At what biaxial strain in the (001) plane does the minimum direct gap of Al2GaAs2P (I-4m2) come to 0.949 eV, within a tolerance of 0.020 eV? Calculations with PBE in FLEUR MaX-R8.1 are used to find out. For this question the available runs cover 0, +1, +2 and +3 % only.

The opening run is made at 0 % and comes out at 1.307 eV. Too high at the extreme setting, so the next run moves inward. At +1 % the result is 1.239 eV. Since the target has not yet been reached, the search continues in the same direction to +2 %, where the result is 1.093 eV. A linear estimate from the last two results puts the target near +3.0 %, so the next run is at +3 %, the closest setting available, and gives 0.950 eV. The result lies within the allowed deviation from the target, so the search ends after four runs.

For reference, every run mentioned so far appears below, in the sequence in which it was performed.

```json
[
  {"strain (%)": 0, "minimum direct gap (eV)": 1.307},
  {"strain (%)": 1, "minimum direct gap (eV)": 1.239},
  {"strain (%)": 2, "minimum direct gap (eV)": 1.093},
  {"strain (%)": 3, "minimum direct gap (eV)": 0.950}
]
```